Which strain along [100] under uniaxial stress gives Sr3TiMoO7 (I4mm) a transverse strain of 0.250 %, within 0.050 %? This is found by calculation, with PET-OMat-S in UPET. The choice is restricted to -1.6, -0.8, +0.8 and +1.6 %.

First run at +1.6 %: the result is −0.472 %. So far the result is too low. It is known that a crystal that is stretched in one direction usually shrinks across it. The search therefore moves to +0.8 %, which gives −0.233 %. The last two runs, joined by a straight line, point to about −0.82 %. The run is made at −0.8 %, the nearest setting, and gives 0.230 %. That meets the target of 0.250 % within the tolerance, so no further runs are needed.